# Si5C3 (Pm): pressure for a specified lattice parameter b

Task: find the pressure at which the lattice parameter b of Si5C3 (Pm) reaches 2.66 Å, within 0.01 Å. Calculations with PBEsol in Quantum ESPRESSO 7.5 answer this. Calculations can be set up at 0, 3, 6 and 12 GPa and at no other settings.

The search begins at 3 GPa, with a result of 2.71 Å. Pressure usually shortens the lattice parameters. As the value is too high, 6 GPa is the next setting to try. It gives 2.69 Å.

A straight-line estimate gives about 10.5 GPa. The nearest setting, 12 GPa, yields 2.66 Å. The target is met within the tolerance, which ends the search.